**Screening of crystals of space group P4/mmm for a target density**

The task was to find which of 10 crystals of space group P4/mmm has a density of 5.316 g/cm³, within 0.200 g/cm³. The density was calculated for one candidate at a time with PBEsol in GPAW.

The mean atomic mass was known for each candidate in advance:

| candidate | mean atomic mass (u) |
|---|---|
| K2MgNiF6 | 28 |
| Al4CoIr | 60 |
| AlCo2Mo | 60 |
| Ti3Pd5 | 84 |
| CoNiSi2Ge2 | 53 |
| LuBi2ClO4 | 87 |
| VWSi2Ge2 | 73 |
| SnPb3Te3S | 144 |
| TaCrN2 | 65 |
| SrFeCO2 | 37 |

For crystals of space group P4/mmm, earlier results indicated that the density was mostly higher where the mean atomic mass was higher. The search made use of this.

Run one was done for CoNiSi2Ge2 and gave 6.415 g/cm³.

The value was above the target. SrFeCO2 followed, with a lower mean atomic mass of 37 u, and yielded 5.413 g/cm³.

The result met the target of 5.316 g/cm³ within the tolerance, so this was the crystal being sought.